### Finding the strain along [0001] under uniaxial stress at which La2ZnNiO6 (R-3) reaches a chosen density

Calculations with MACE-MPA-0 in MACE 0.3.16 are used to find out which strain along [0001] under uniaxial stress brings the density of La2ZnNiO6 (R-3) to 6.87 g/cm³, to within 0.01 g/cm³. No settings other than -1.5, 0, +1.5 and +3 % can be used in the calculations.

At +3 %, the first calculation gives 6.83 g/cm³.
Because stretching a crystal usually lowers its density, and the value at this point is too low, it makes sense to move to 0 %. This run gave 6.91 g/cm³.
Drawing a straight line through the last two results puts the target at about +1.5 %. The closest available setting is +1.5 %, and there the value is 6.87 g/cm³.
The result is within the tolerance, so the search is complete after three runs.

For reference, the runs described so far are summarised below in the order in which they were done.

```
strain (%),density (g/cm³)
3,6.83
0,6.91
1.5,6.87
```